The task is to find the biaxial strain in the (0001) plane at which the strain normal to the plane of Ti (hcp) reaches -0.72 %, within 0.09 %. This is determined by calculations with MACE-MPA-0 in MACE 0.3.16. Settings other than -1, -0.5, +0.5 and +1 % cannot be run.

At -0.5 %, the calculated value is 0.45 %. Given that the present value is too high and that a crystal that is stretched in a plane usually gets thinner across it, the appropriate next setting is +0.5 %. It gives -0.44 %. A linear estimate from the last two points puts the target near +0.81 %. The run at +1 %, the closest available setting, gives -0.87 %. The search ends without a match. Between the adjacent settings +0.5 % and +1 % the result crosses the target of -0.72 %, yet both results lie outside the tolerance. Best result: -0.87 %, at +1 %. Estimated setting for -0.72 % by linear interpolation: about +0.83 %.

A complete list of the runs, in order of execution, follows.

| strain (%) | normal strain (%) |
|---|---|
| -0.5 | 0.45 |
| 0.5 | -0.44 |
| 1 | -0.87 |